A target transverse speed of sound of 10.444 km/s for BN (zinc blende), within 0.020 km/s, is approached by varying the biaxial strain in the (111) plane, with each run computed using PBEsol in Quantum ESPRESSO 7.5. The accessible settings were limited to -2, -1, 0, +1 and +2 %, and no intermediate values were considered.

A value of 10.514 km/s results from the initial calculation at 0 %.

A value above the target is obtained, so a second point is required to establish the trend. At +2 %, 10.343 km/s results.

The target is estimated at roughly +0.8 % by a straight line through the last two points. The calculation is performed at the nearest available setting, +1 %, giving 10.435 km/s.

With this value, the target of 10.444 km/s is reached within the tolerance after three runs, and the search was stopped.